Calculations with WC in SIESTA are made for one candidate at a time, to find which of 10 crystals that contain barium has a bulk modulus of 141.7 GPa within 5.0 GPa. The table below lists the formation energy of the candidates as known from earlier calculations.

| candidate | structure | formation energy (eV/atom) |
|---|---|---|
| BaZrO3 | cubic perovskite | −3.536 |
| Ba2ZrSnO6 | Fm-3m | −2.935 |
| BaLi2O2 | I4_1/amd | −2.089 |
| BaPbF6 | R-3m | −2.766 |
| BaIn3 | Cu3Au type | −0.339 |
| BaSnO3 | cubic perovskite | −2.325 |
| BaAg2Se2 | I4/mmm | −0.961 |
| BaTiO3 | cubic perovskite | −3.386 |
| Ba2TiPbO6 | Fm-3m | −2.667 |
| Ba2BiSbCl2O4 | Amm2 | −2.175 |

It is known from earlier results for crystals that contain barium that the bulk modulus is mostly lower when the formation energy is higher. The search is directed accordingly.

The search starts with BaIn3, giving 33.4 GPa.

As the value is too low, BaSnO3 is calculated next, its formation energy being lower at −2.325 eV/atom. The result is 144.2 GPa.

This crystal is therefore the one sought, and the search is ended.